**Finding the thickness of a film with (001) faces that gives Na3AsS4 (P-42_1c) a specified ionisation energy**

For Na3AsS4 (P-42_1c), the thickness of a film with (001) faces is sought at which the ionisation energy equals 5.94 eV within a tolerance of 0.01 eV. The calculations are done with PBE in GPAW 26.7.0. Calculations can be carried out only at the following settings: 7.2, 10.8, 14.4 and 18 Å.

The initial calculation at 18 Å yields 5.91 eV. The first run, at the extreme setting, gave a value that was too low, which leaves only one direction open. The run at 10.8 Å comes next and yields 5.98 eV.

As the target lies between the results at 10.8 Å and 18 Å, a setting between them, 14.4 Å, is tried next. It gives 5.94 eV. The target is thus met within the tolerance, and the search concludes after three runs.

The following table records each of the runs described above, in the order in which they were made.

| thickness (Å) | ionisation energy (eV) |
|---|---|
| 18 | 5.91 |
| 10.8 | 5.98 |
| 14.4 | 5.94 |